# The strain along [010] under uniaxial stress that gives GaInAsP (Pmm2) a chosen volume per atom

We seek the strain along [010] under uniaxial stress for which the volume per atom of GaInAsP (Pmm2) equals 25.116 Å³ within 0.020 Å³. The calculations are done with PBE using Quantum ESPRESSO. The set of possible settings was limited to -1.2, 0, +1.2 and +2.4 %.

We begin at 0 %. The result is 24.968 Å³.
The value obtained so far is too low. Since stretching a crystal usually gives it more volume, the search moves to +1.2 %. This run gives 25.118 Å³.
The tolerance is met, and the search stops after two runs.
The exact target of 25.116 Å³ would lie at roughly +1.18 %, by interpolation between the runs.